We search 14 crystals of four elements for one with a minimum direct gap of 3.37 eV (to within 0.20 eV), calculating candidates one by one with PBE in VASP 6.6.1.

Earlier calculations provide the following volumes per atom for the candidates.

| candidate | structure | volume per atom (Å³) |
|---|---|---|
| NaLaZr2O6 | P4/mmm | 14.153 |
| Rb6IClO2 | P4/mmm | 35.081 |
| AlGaAsP | Pmm2 | 22.189 |
| ZrHf2GeO8 | C222 | 13.437 |
| Sr2MgMoO6 | Fm-3m | 12.665 |
| Zn2BeHgS4 | P3m1 | 20.211 |
| CsRbAu2Se2 | Amm2 | 37.726 |
| Pb3TeSeS | P3m1 | 30.688 |
| NaCNO | R3m | 14.865 |
| LuYSe2F2 | R-3m | 20.925 |
| Cs4NbAlBr12 | R-3m | 39.110 |
| Na4PbTeC | R3m | 33.083 |
| YGa3B4O12 | R32 | 9.936 |
| AlGaCu2Te4 | I-4 | 28.219 |

Among crystals of four elements, a larger volume per atom has mostly gone with a smaller minimum direct gap in earlier results. We use this to pick candidates. YGa3B4O12 comes first, and its minimum direct gap is 4.70 eV. To bring the value down, the search moves to a larger volume per atom and takes Zn2BeHgS4 (20.211 Å³), which gives 1.05 eV. Fitting a straight line to the last two results gives a volume per atom near 13.680 Å³. Running ZrHf2GeO8, at 13.437 Å³, yields 3.79 eV. A straight line through the last two results puts the target at a volume per atom of about 14.475 Å³. The closest remaining candidate is NaLaZr2O6 (14.153 Å³), which gives 3.35 eV. With this result the crystal meets the target of 3.37 eV, and we stop after four runs.